Which of these 14 crystals that contain cobalt has a volume per atom of 10.3 Å³? We accept anything within 0.2 Å³ and check candidates one by one with MACE-MPA-0 calculations in MACE. For every candidate we already know the mean atomic mass, listed below.

| candidate | structure | mean atomic mass (u) |
|---|---|---|
| CoCuPtMo9 | P4mm | 98.43 |
| Zn4CoO5 | Immm | 40.04 |
| Ta2Co9Mo | R3m | 82.35 |
| Fe2Co2Pd | R3m | 67.20 |
| CoNiIr2Ru4 | Pmmn | 113.29 |
| CoNiPt2Ge4 | Pm | 99.79 |
| Fe6CoNi5 | P4/mmm | 57.29 |
| LaYCo4Au4As4 | Pm | 110.79 |
| NbCo2MoSi2 | Pmn2_1 | 60.48 |
| Co2Ru | I4/mcm | 72.98 |
| VCo2MoP4 | P-6m2 | 48.58 |
| LaCo4Ni | Cmmm | 72.22 |
| CoRe6Mo | P-6m2 | 159.02 |
| Sc2GaCo | P4/mmm | 54.64 |

Earlier results give a useful rule for crystals that contain cobalt: where the mean atomic mass is higher, the volume per atom is mostly larger as well. We let this guide the choice. We start with Sc2GaCo, and its volume per atom comes out as 17.0 Å³. The result exceeds the target. The next choice, Zn4CoO5, has a lower mean atomic mass of 40.04 u and gives 10.2 Å³. This is the one, so we stop the search here.